## A crystal with a chosen elastic constant C33 among crystals that contain bromine

Aim: find which of 8 crystals that contain bromine has an elastic constant C33 of 33 GPa, within 2 GPa. The elastic constant C33 is calculated with PBE+D3(BJ) in VASP, one candidate at a time.

Table: mean nearest-neighbour distance for each candidate, from earlier calculations.

| candidate | structure | mean nearest-neighbour distance (Å) |
|---|---|---|
| BiSbBr6 | R3 | 2.833 |
| ZnSnBr6 | R3 | 2.630 |
| In2PBr | R3m | 2.713 |
| HfCdBr6 | R3 | 2.642 |
| Cd2BrCl3 | P3m1 | 2.682 |
| Zn2BrN | P3m1 | 2.091 |
| VBr2 | CdI2 type | 2.621 |
| MoAsBr | R3m | 2.566 |

Earlier data on crystals that contain bromine: mean nearest-neighbour distance and elastic constant C33 mostly move in opposite directions. So a larger mean nearest-neighbour distance points to a lower elastic constant C33. This guides the selection.

First candidate: HfCdBr6. Its elastic constant C33 comes out at 20 GPa. The result is too low. Next is a crystal with a smaller mean nearest-neighbour distance: MoAsBr, with 2.566 Å. It gives 71 GPa. A straight line through the last two results puts the target at a mean nearest-neighbour distance of about 2.623 Å. Of the candidates left, VBr2 comes nearest with 2.621 Å, and it gives 26 GPa. Status after three runs: no crystal found. The wanted mean nearest-neighbour distance lies between 2.566 Å and 2.621 Å, according to the data and the search rule. No candidate left to try has a mean nearest-neighbour distance in this window. The closest result came from VBr2 (26 GPa).